## Screening crystals of space group Cm that contain platinum by mean nearest-neighbour distance

Which of 13 crystals of space group Cm that contain platinum has a mean nearest-neighbour distance of 2.4550 Å, within 0.0100 Å? To answer this, we calculated the mean nearest-neighbour distance of the candidates one at a time, with PBEsol in VASP.

The mean atomic mass of every candidate is already known and is listed in the table below.

| candidate | mean atomic mass (u) |
|---|---|
| Mn2CdPtSb2 | 110.15 |
| CoNi4Pt3Si8 | 68.98 |
| HfPtTe2S2 | 115.48 |
| Pt3W2Ge | 170.92 |
| La2Al6AuPt | 83.18 |
| MgZnAu2Pt8 | 170.36 |
| Pt8Si7Ge | 114.37 |
| CoNi4Pt2RuSi8 | 63.10 |
| Al4Co2Pt | 60.12 |
| PtW2Si3 | 107.84 |
| Co2Pt5IrSi8 | 94.39 |
| PtWTe2S2 | 116.37 |
| Ni2PdPt2 | 122.79 |

The selection was guided by the trend seen earlier for crystals of space group Cm that contain platinum, in which a higher mean atomic mass mostly comes with a larger mean nearest-neighbour distance.

A first calculation, for Mn2CdPtSb2, yielded a mean nearest-neighbour distance of 2.6605 Å. That was higher than wanted, so the search continued with Al4Co2Pt, which has a lower mean atomic mass at 60.12 u. Its result was 2.4513 Å. The search therefore stopped with this crystal as the one being looked for.